Search for the share of Ti replaced by Zr that yields a target maximum zone-centre vibration frequency in TiOs (CsCl type)

This search addresses the share of Ti replaced by Zr at which TiOs (CsCl type) attains a maximum zone-centre vibration frequency of 245 cm⁻¹ (tolerance 3 cm⁻¹), using UPET at the PET-OMAD-S level. The accessible settings were limited to 0, 33.3, 66.7 and 100 %, and no intermediate values were considered.

The first run, at 0 %, gives 286 cm⁻¹.

The value from the first run at an extreme setting was found to be too high, which left settings on one side only. 33.3 % was taken next and gave 268 cm⁻¹.

From a straight line through the two most recent results, the target is expected at about 76 %. At 66.7 %, the nearest available setting, 246 cm⁻¹ is obtained.

The tolerance is therefore satisfied, and the search was completed after three runs.